Finding a target band gap among crystals that contain selenium

Using PBE in GPAW 26.7.0, we calculate the band gap of candidates from a set of 10 crystals that contain selenium, one at a time, until one lies within 0.06 eV of 1.70 eV. All structures used here were first relaxed with r2SCAN. The table below lists the mean atomic mass of each candidate, which is already known.

```
candidate      structure  mean atomic mass (u)
Pb2SeS            P4/nmm                 131.4
Hg4TeSeS2             Cm                 134.1
Sc2GeTe3Se          Imm2                  89.2
Be4Se3S            P-43m                  38.1
Ga2CdSe4             I-4                  81.1
Zn2CdHgTe2Se2       Cmm2                 107.1
Cd2TeSe              R3m                 107.8
Na6ZnSe4          P6_3mc                  47.2
Cd4TeSeS2             Cm                  90.0
Pb4Te3Se           Pm-3m                 161.3
```

We can use a trend from earlier results here. For crystals that contain selenium, those with a higher mean atomic mass mostly have a smaller band gap.

1. First we calculate Cd4TeSeS2 and get 0.43 eV.
2. The value is below the target, so we go to a lower mean atomic mass. Be4Se3S, with 38.1 u, gives 2.59 eV.
3. Fitting a straight line to the last two results gives a mean atomic mass of about 59.5 u. The best match left is Na6ZnSe4 (47.2 u), which comes out at 1.73 eV.

Its value is close enough to 1.70 eV, which makes it the crystal we wanted. The search took three runs.